# Determination of the biaxial strain in the (001) plane yielding a specified mean nearest-neighbour distance for Al2O3 (C2/m)

For Al2O3 (C2/m), the biaxial strain in the (001) plane that brings the mean nearest-neighbour distance to 1.7981 Å within 0.0020 Å was sought through calculations with SevenNet-l3i5 in SevenNet 0.13.0. Results can be obtained at -4.5, -3, -1.5 and 0 %, and at no other settings.

The search was begun at 0 %, where 1.8035 Å was obtained.
Because stretching a crystal usually moves its atoms apart, a value that is too high indicates on which side the next setting should lie. Accordingly, −1.5 % was tried, with a result of 1.7933 Å.
The search ended without a suitable setting. The target of 1.7981 Å lies between the results for the neighbouring settings −1.5 % and 0 %, but neither is within the tolerance. The closer of the two is −1.5 %, with 1.7933 Å, and a straight line between the two results reaches the target at about −0.8 %.